**Search over strain along [110] under uniaxial stress for a chosen mean nearest-neighbour distance of CrFeB2 (I4_1md)**

Runs with SevenNet-l3i5 in SevenNet are used to find the strain along [110] under uniaxial stress at which CrFeB2 (I4_1md) reaches a mean nearest-neighbour distance of 1.9582 Å. A deviation of up to 0.0004 Å is accepted. Calculations are available only at -1, 0, +1 and +2 %.

The first run is at +1 %. It gives 1.9571 Å. A result that is too low calls for a change of setting. The change is chosen because stretching a crystal usually moves its atoms apart. +2 % is taken next. It yields 1.9582 Å. This meets the target. At +2 % the value is 1.9582 Å. The search took two runs.